At which biaxial strain in the (001) plane does the mean nearest-neighbour distance of Si5SnC6 (Cm) reach 1.8877 Å, within 0.0020 Å? Calculations with PBE in VASP 6.6.1 answer this. Calculations are available only at -3, -2, -1 and 0 %.

The search starts at 0 %, which gives 1.9105 Å. The value so far is too high. Since stretching a crystal usually moves its atoms apart, the next setting is −1 %, which gives 1.9000 Å. Through the last two results, a straight line meets the target at about −2.2 %, so the next run is at −2 %. It gives 1.8873 Å. That is close enough to 1.8877 Å. The search needed three runs in all.